Task: find the pressure at which the band gap of NaCrO2 (C2/m) reached 1.672 eV, within 0.006 eV. Calculations were run with RPBE in SIESTA. Before these runs, the structures had been relaxed using PBEsol. Settings available for the runs: 0, 4, 8 and 12 GPa. Nothing in between could be run.

A first calculation at 0 GPa gave 1.795 eV. The first run had used a setting at one end of the range, and its result was too high. Only settings on one side were left, so 8 GPa came next. It gave 1.734 eV.

The change went toward the target but did not reach it. A run further on, at 12 GPa, gave 1.671 eV. The result lay within the tolerance, so the search stopped there. Interpolating between runs, exactly 1.672 eV would have been reached at about 11.94 GPa.